The question here is at which biaxial strain in the (111) plane the in-plane stress of BaS (rock salt) reaches 0.602 GPa, within 0.100 GPa, and we answer it with r2SCAN calculations in VASP. Because runs can only be done at -1.5, -0.75, +0.75 and +1.5 %, the question has to be settled at one of these settings.

The first run, at −1.5 %, gives −1.127 GPa. Our current value is too low. Physics points the way here: more stretching needs more tensile stress. Following that, we moved to −0.75 % and obtained −0.548 GPa.

A linear estimate based on the last two runs suggests about +0.74 %, so the next run is at +0.75 %, which comes out at 0.543 GPa. That is close enough to the target of 0.602 GPa, and no further runs are needed.